The aim is to find the strain along [001] under uniaxial stress at which LaScNb2O8 (I-4) has a mean nearest-neighbour distance of 1.9799 Å within 0.0004 Å, using MACE-MPA-0 calculations in MACE. Runs are available only at -3, -1.5, 0, +1.5 and +3 %.

At 0 %, the starting point, the result is 1.9766 Å. Below target. A second point at -1.5 % is needed to see the direction and gives 1.9800 Å. The search is complete after two runs, since this value is within the tolerance. Interpolation gives about -1.46 % as the setting for exactly 1.9799 Å.